At which biaxial strain in the (0001) plane does CdZnS2 (P3m1) attain a volume per atom of 22.60 Å³, within 0.07 Å³? The question was addressed by a series of PET-OMat-S calculations in UPET. Calculations are available only at -4.5, -3, -1.5 and 0 %.

The first setting tested was −3 %, giving 22.19 Å³. It is known that stretching a crystal usually gives it more volume. Because the current value is too low, 0 % was chosen next, and it yielded 23.11 Å³.

A linear estimate from the last two results places the target near −1.7 %. The closest available setting is −1.5 %, which gave 22.65 Å³. With this result inside the tolerance, the search was concluded after three runs.

The following table collects every run described in this section, ordered as they were made.

| strain (%) | volume per atom (Å³) |
|---|---|
| −3 | 22.19 |
| 0 | 23.11 |
| −1.5 | 22.65 |